**Finding the biaxial strain in the (001) plane that gives TaW2 (Fmmm) a desired density**

Using the unnamed code with PBE, we looked for the biaxial strain in the (001) plane at which TaW2 (Fmmm) attains a density of 17.909 g/cm³, accepting results within 0.020 g/cm³. Runs are available at -0.75, 0, +0.75 and +1.5 % and at no other settings.

Beginning at 0 %, we find 18.181 g/cm³. The value so far is too high. Since stretching a crystal usually lowers its density, the next run moved to +1.5 %, which gave 17.902 g/cm³. This meets the target of 17.909 g/cm³ within the tolerance, which concludes the search. For exactly 17.909 g/cm³, interpolating between the runs gives a setting of about +1.462 %.